The task here is to find, among 14 selenium-doped crystals, a crystal whose substitution energy is 0.88 eV within 0.20 eV. Each candidate is calculated in turn with PBE in VASP 6.6.1. We begin from the distance to the site's neighbours of the candidates, taken from earlier calculations and given in the table that follows.

```
candidate    crystal structure                      defect  mean distance to neighbours (Å)
Ga3In3As2P4               P3m1  Se-doped, cell of 36 atoms                             2.72
InAs               zinc blende  Se-doped, cell of 32 atoms                             2.80
CsRb3ICl3                Pm-3m  Se-doped, cell of 32 atoms                             3.43
AlGaInP3                  Imm2  Se-doped, cell of 30 atoms                             2.64
Ti3CN2                   P-3m1  Se-doped, cell of 24 atoms                             2.41
Al4SbAsP2                P-42m  Se-doped, cell of 32 atoms                             2.59
ZrSiS                   P4/nmm  Se-doped, cell of 24 atoms                             2.76
Ca3Ag3BiP2                 P-6  Se-doped, cell of 27 atoms                             3.08
GaP                zinc blende  Se-doped, cell of 32 atoms                             2.56
Zr2Hf2CN3                  R3m  Se-doped, cell of 32 atoms                             2.54
BaSrCl2F2                 Imma  Se-doped, cell of 24 atoms                             3.26
In2PTe                    R-3m  Se-doped, cell of 28 atoms                             2.95
KAuF4                   I4/mcm  Se-doped, cell of 24 atoms                             2.36
Si5GeN8                     Pm  Se-doped, cell of 28 atoms                             2.22
```

We know from earlier results that, within selenium-doped crystals, a larger distance to the site's neighbours usually comes with a lower substitution energy, and we let this guide the choice.

1. Starting with Se-doped Ca3Ag3BiP2, we obtain a substitution energy of -0.15 eV.
2. Too low. Following the rule of thumb, we move to a smaller distance to the site's neighbours and calculate Se-doped In2PTe (2.95 Å), which gives -0.87 eV.
3. With Se-doped In2PTe the value moves away from the target, which shows that the distance to the site's neighbours is not the only factor. We carry on with the search. To raise the value, the next candidate is Se-doped AlGaInP3, with a smaller distance to the site's neighbours, namely 2.64 Å. Its result is 0.59 eV.
4. The linear estimate from the last two results is a distance to the site's neighbours of about 2.58 Å. Among the remaining crystals, Se-doped Al4SbAsP2, with 2.59 Å, is nearest, and its value is 0.33 eV.
5. For Se-doped Al4SbAsP2 the value has moved the wrong way, although the distance to the site's neighbours suggested otherwise. This is a reminder that the distance to the site's neighbours is only a rough guide, and the search continues. We are below the target, so a crystal with a smaller distance to the site's neighbours comes next. For Se-doped Zr2Hf2CN3, with 2.54 Å, the value is 4.35 eV.
6. To bring the value down, the next candidate is Se-doped GaP, with a larger distance to the site's neighbours, namely 2.56 Å. Its result is 0.84 eV.

This crystal therefore meets the target of 0.88 eV within the tolerance, and the search ends after six runs.